We seek, among 11 films with (11-20) faces, a crystal whose electron affinity equals 0.853 eV to within 0.100 eV, calculating the electron affinity of each candidate in turn with SIESTA 5.4.2 using revPBE. All crystals were first relaxed at the PBEsol level, and these structures were then used throughout.

Earlier calculations provide the band gap for every candidate, as summarised below.

| candidate | crystal structure | film | band gap (eV) |
|---|---|---|---|
| ScAlInN3(11-20) | P3m1 | 7.8 Å | 0.39 |
| AgInTe2(11-20) | R3m | 6.6 Å | 0.19 |
| InCuO2(11-20) | R-3m | 6.6 Å | 0.43 |
| ScAlN2(11-20) | P3m1 | 8.3 Å | 2.32 |
| Hf2SN2(11-20) | P6_3/mmc | 3.6 Å | 1.16 |
| GaAl3N4(11-20) | P3m1 | 7.8 Å | 2.56 |
| HgCdSe2(11-20) | P3m1 | 6.5 Å | 1.73 |
| MoSi3C4(11-20) | P3m1 | 6.2 Å | 0.15 |
| LuYO3(11-20) | P3m1 | 7.2 Å | 3.06 |
| VGaC2(11-20) | P6_3mc | 8.2 Å | 0.56 |
| Si2Ge3Sn(11-20) | P3m1 | 8.1 Å, H-capped | 1.36 |

Among films with (11-20) faces, earlier results indicate that a larger band gap mostly goes together with a smaller electron affinity, which served as a guide in selecting the next candidate. Beginning with VGaC2(11-20), one obtains an electron affinity of 3.497 eV. As the result exceeds the target, the search turns to a crystal with a larger band gap, namely LuYO3(11-20) (3.06 eV), and obtains 0.923 eV. This crystal is therefore the one that was sought, and the search ended there.